We seek a crystal among 13 crystals that contain iodine with a density of 8.7 g/cm³, within 0.1 g/cm³. The density is computed for one candidate at a time. The calculations use PBE in GPAW.

The mean atomic mass is known for all candidates. The table gives it.

| candidate | structure | mean atomic mass (u) |
|---|---|---|
| CsTlIBr2 | P4/mmm | 125 |
| NaCuI2 | P4/mmm | 85 |
| Li2LuInI6 | Fm-3m | 107 |
| CsRb3I2Br2 | I4/mmm | 100 |
| PbICl | half-Heusler | 123 |
| Pb2IN | R-3m | 139 |
| Sr2TlAsI2 | P-6m2 | 118 |
| BaPbPI | Pmm2 | 126 |
| BaPbAsI | Pmm2 | 137 |
| Rb2Sn2I3Cl3 | Pmmm | 90 |
| K2MgI4 | I4/mmm | 87 |
| Ag2I3 | R-3c | 119 |
| K3I2Br | P-3m1 | 75 |

The choice rests on earlier results for crystals that contain iodine. There, a higher mean atomic mass mostly comes with a higher density.

Rb2Sn2I3Cl3 is calculated first. Its density is 3.5 g/cm³. Too low. The next candidate needs a higher mean atomic mass. We take Pb2IN, at 139 u. The result is 8.7 g/cm³. The result meets 8.7 g/cm³. So this crystal is the answer.